r2SCAN calculations in VASP are used to find the pressure at which the band gap of MnBr2 (C2/m) equals 2.54 eV to within 0.02 eV. All calculations start from structures previously relaxed with rev-vdW-DF2. Runs are available at 0, 1.5, 3 and 4.5 GPa and at no other settings.

At 0 GPa, the starting point, the calculation yields 2.77 eV.

With the first run at a limit of the range and its value too high, the remaining choices all lie on one side. The run at 3 GPa yields 2.53 eV.

With this result inside the tolerance, we stop after two runs.

By interpolation, the setting for exactly 2.54 eV lies at about 2.87 GPa.